**Adjusting share of Sb replaced by P to reach a target lattice parameter c in InSb (I-4m2)**

For InSb (I-4m2), the share of Sb replaced by P is sought at which the lattice parameter c equals 5.908 Å to within 0.030 Å. The calculations employ PBE and were run in GPAW. Calculations can be carried out only at the following settings: 0, 33.3, 66.7 and 100 %.

The initial run was made at 66.7 % and produced 6.118 Å. This value is too high, and a single run does not show in which direction to proceed. A second run was therefore made at 100 %, giving 5.897 Å. This lies within the tolerance of the target, and the search is concluded after two runs. If the runs are interpolated, 5.908 Å exactly is expected at approximately 98.3 %.